Which of 13 crystals of space group Cm that contain sulfur has a maximum zone-centre phonon frequency without LO shift of 204.12 cm⁻¹, within 10.00 cm⁻¹? The maximum zone-centre phonon frequency without LO shift is calculated with MACE-MPA-0+D3(BJ) in MACE, one candidate at a time.

Earlier calculations have given the volume per atom for every candidate. These values are collected below.

| candidate | volume per atom (Å³) |
|---|---|
| Bi2Sb2Te3S3 | 28.83 |
| GaIn2Se2S | 27.54 |
| W2Mo2SeS7 | 18.23 |
| Mo4Te2SeS5 | 19.97 |
| Bi2Sb2Te4SeS | 30.25 |
| Hf3Se2S4 | 22.34 |
| AlGa2InS6 | 20.07 |
| Ga6Se5S | 24.18 |
| In6Se5S | 29.68 |
| NbReWS6 | 18.18 |
| Mo4SeS7 | 18.04 |
| Y4S5O | 21.53 |
| ScAl2InS6 | 20.42 |

Earlier results for crystals of space group Cm that contain sulfur show that a larger volume per atom mostly goes with a lower maximum zone-centre phonon frequency without LO shift. This is used to guide the choice of candidates. A first calculation is made for AlGa2InS6, giving 370.69 cm⁻¹. As the value lies above the target, GaIn2Se2S is selected, having a larger volume per atom of 27.54 Å³. It gives 282.90 cm⁻¹. Since the result is too high, a larger volume per atom is required. The candidate Bi2Sb2Te4SeS (30.25 Å³) gives 207.79 cm⁻¹. The crystal looked for is thus identified, its result matching the target of 204.12 cm⁻¹.